optB88-vdW calculations in CP2K 2026.2 locate the biaxial strain in the (0001) plane that gives HfSnSe2S2 (P3m1) a band gap of 0.32 eV, within 0.01 eV. The available runs cover -1, 0, +1 and +2 % and no settings in between.

At 0 %, the first run yields 0.24 eV.
That is too low, and one run does not show which way to go, so the second run uses +2 %. It gives 0.40 eV.
The linear estimate from the last two runs puts the target near +1.0 %. We run the closest setting, +1 %, and get 0.32 eV.
That result meets the tolerance, and the search ends after three runs.

The table below gives the full sequence of runs, in the order in which we made them.

| strain (%) | band gap (eV) |
|---|---|
| 0 | 0.24 |
| 2 | 0.40 |
| 1 | 0.32 |